This page records a search for the pressure that brings the lattice parameter c of CoPd3Si2Ge2 (Pm) to 6.121 Å (tolerance 0.004 Å), using r2SCAN in GPAW. The only settings available for runs are 0, 3, 6 and 9 GPa.

I began with 9 GPa and got 6.040 Å. The result so far is too low. Since pressure usually shortens the lattice parameters, I moved to 3 GPa, which gives 6.092 Å. Drawing a straight line through the last two results puts the target near -0.3 GPa. So next is 0 GPa, giving 6.123 Å. This meets the target of 6.121 Å within the tolerance, and I stopped after three runs.